It was to be found at which pressure the density of AlB7P8 (Pmm2) comes to 2.15 g/cm³, within 0.02 g/cm³. For this, calculations were run with r2SCAN+D3(BJ) in GPAW 26.7.0. Calculations are restricted to the settings 0, 1, 2 and 4 GPa, and no others can be run.

A first run was made at 0 GPa and gave 2.12 g/cm³. So far the value is too low. The next setting, 1 GPa, was picked on the side indicated by the fact that pressure raises the density, and it gave 2.20 g/cm³. Neither 0 GPa nor 1 GPa gives a result within the tolerance, although the target of 2.15 g/cm³ lies between their results and no available setting lies between them. The closest value, 2.12 g/cm³, was obtained with 0 GPa. The target would be reached at about 0.4 GPa on a straight line between the two.